The question: at which strain along [100] under uniaxial stress does the volume per atom of Al2CoRu (I4/mmm) reach 12.68 Å³, within 0.01 Å³? Calculations with PW91 in SIESTA 5.4.2 answer it. Runs are available only at -1, 0, +1 and +2 %.

We begin at 0 %. The result is 12.74 Å³. So far the value is too high. We know that stretching a crystal usually gives it more volume. The search therefore moves to -1 %. The result is 12.68 Å³. That result is close enough to the target of 12.68 Å³. The search stops here.